### Which biaxial strain in the (001) plane gives Sr2VO4 (I4/mmm) the strain normal to the plane we want?

The task is to find the biaxial strain in the (001) plane at which Sr2VO4 (I4/mmm) has a strain normal to the plane of 1.2 %, within 0.1 %. I use r2SCAN in VASP for the calculations. Keep in mind that the calculations cover just -1.5, -0.75, +0.75 and +1.5 %. Values in between were not computed.

The first calculation is at +0.75 %. It gives −0.6 %. The current result is too low. I use the fact that a crystal that is stretched in a plane usually gets thinner across it to choose the side, and run −1.5 %. The result is 1.1 %. That is close enough to 1.2 %, and the search ends.